# Matching a target band gap in PbS (rock salt) through the strain along [110] under uniaxial stress

Here the goal is a band gap of 0.61 eV for PbS (rock salt), within 0.01 eV, and the setting to vary is strain along [110] under uniaxial stress. All runs use G0W0@LDA in ABINIT 10.8.3. Structures came from an earlier relaxation with PBE. Keep in mind that calculations could only be done for 0, +1.5, +3 and +4.5 %.

First try: 0 %, which gives 0.86 eV. With the first run at the end of the range already too high, the search could only move one way. Running +1.5 % gave 0.78 eV. Drawing a straight line through the last two points puts the target near +4.7 %. At +4.5 %, the closest setting available, the result is 0.61 eV. Close enough: the result is within tolerance, and three runs were needed in total.